# Searching crystals of three elements for a given elastic constant C33

Here is the search for an elastic constant C33 of 407 GPa, within 9 GPa, among 10 crystals of three elements. Each candidate was calculated in turn with MACE-MPA-0 in MACE.

For each candidate, the volume per atom is known from previous calculations:

| candidate | volume per atom (Å³) |
|---|---|
| Zr2Hf3N5 (R-3m) | 11.89 |
| ScTaO4 (I4_1md) | 12.21 |
| ScCrO3 (R32) | 11.14 |
| LuYO3 (P3m1) | 13.27 |
| TiNb4N5 (I4/mmm) | 10.70 |
| ZnSe3C (R-3c) | 21.62 |
| Hf2BO (R-3m) | 13.18 |
| YIn2N3 (P-3m1) | 13.71 |
| GeCO4 (P4/nbm) | 8.16 |
| CoRuMo2 (P3m1) | 14.12 |

Among crystals of three elements, a larger volume per atom has mostly gone with a lower elastic constant C33 in earlier results. That steered which candidate I picked next.

Zr2Hf3N5 came first and gave 393 GPa. With the result too low, ScCrO3 came next because of its smaller volume per atom (11.14 Å³). It gave 281 GPa. The result for ScCrO3 moved away from the target, against the rule of thumb, so the volume per atom is clearly not all that counts. Since the result was too low, I moved to a crystal with a smaller volume per atom, GeCO4 (8.16 Å³), and got 416 GPa. Since this is within the tolerance, this crystal is the answer, found after three runs.